I looked for the pressure at which the lattice parameter a of TaCu3As2I2 (Cmm2) hits 8.119 Å (tolerance 0.009 Å), using PET-MAD-S 1.6 in UPET. Runs are only available at 0, 1.5, 3 and 6 GPa.

A first run at 0 GPa gives 8.295 Å. Since pressure usually shortens the lattice parameters and the value so far is too high, 1.5 GPa is the next setting to try. It gives 8.229 Å. A straight line through the last two runs reaches the target at about 4.0 GPa. The nearest available setting is 3 GPa, which gives 8.182 Å. A linear estimate from the last two runs points to about 5.0 GPa, so I ran the nearest setting, 6 GPa: 8.118 Å. This is within the tolerance, and the search is done.